Tuning the band gap of SrTiN2 (P4/nmm) by pressure

Calculations with PBEsol in SIESTA were used to determine at which pressure the band gap of SrTiN2 (P4/nmm) came to 0.48 eV, within 0.01 eV. Runs could be performed only at 0, 5, 10, 15 and 20 GPa.

A first run was made at 10 GPa and gave 0.58 eV. The value was too high. Since one run alone did not show which way to go, a second run followed at 20 GPa, giving 0.48 eV. That value was close enough to 0.48 eV, and no further runs were made. In total the search took two runs.